Among 12 crystals that contain indium, we are looking for one whose effective electron mass is 0.220 mₑ, to within 0.020 mₑ. Each candidate is calculated in turn with LDA in GPAW 26.7.0. All calculations start from crystal structures relaxed with PBE.

Earlier calculations provide the band gap of every candidate, as listed here.

```
candidate  structure  band gap (eV)
AlGaIn2S6         R3            0.5
Ga2InB3N6       P3m1            0.7
AlGa2InO6         Cm            1.5
ScInN2          R-3m            1.8
GaInHgTe4        I-4            0.5
GaInB2N4          Pm            1.8
AlGa2InP4         Pm            1.1
Al2InAs2P       Imm2            0.9
AlGaInP3          Cc            1.4
ZnIn4CdO8      F-43m            0.9
ZnIn2SiO6        R-3            1.5
NaInF4          R-3m            3.7
```

We can use what earlier results tell us about crystals that contain indium. In these, the ones with a larger band gap mostly also have a larger effective electron mass, and this steers the search.

First up is GaInB2N4. Its effective electron mass is 0.380 mₑ.

That is too high, so next we take a crystal with a smaller band gap: AlGa2InP4, whose band gap is 1.1 eV. It gives 0.156 mₑ.

Drawing a straight line through the last two results, we expect the target near a band gap of 1.3 eV. The closest remaining candidate is AlGaInP3, at 1.4 eV, which gives 0.108 mₑ.

With AlGaInP3 we ended up further from the target, contrary to the rule of thumb. Clearly band gap does not decide everything, and we continue. We are too low, which points to a crystal with a larger band gap. With 1.5 eV, AlGa2InO6 fits, and it gives 0.217 mₑ.

With that, this crystal meets the target of 0.220 mₑ, and no further candidates need checking.